Wanted is the pressure at which the density of TeO3 (R-3c) comes to 6.805 g/cm³, give or take 0.040 g/cm³. The answer comes from calculations with PBE in VASP. The available settings are limited to 0, 5, 10 and 15 GPa.

A first calculation at 5 GPa yields 6.309 g/cm³. So far the value is too low. It is known that pressure raises the density. This points to 15 GPa as the next setting. The result is 6.801 g/cm³. This matches the target of 6.805 g/cm³ within the tolerance. The search stops here.